Our aim was to locate the thickness of a film with (110) faces at which HgTe (zinc blende) has a band gap of 0.63 eV, allowing a deviation of 0.05 eV, and we did this through a series of PBEsol calculations in Quantum ESPRESSO 7.5. The calculations could only be carried out at 4.6, 6.9, 9.2 and 11.5 Å, so the answer has to be read from these settings.

We began at 4.6 Å and obtained 1.29 eV. Since the first result was too high and had come from a setting at the edge of the range, every remaining candidate lay on a single side of it. The search moved to 9.2 Å, and this run gave 0.60 eV. That is close enough to the target of 0.63 eV, and no further runs were needed.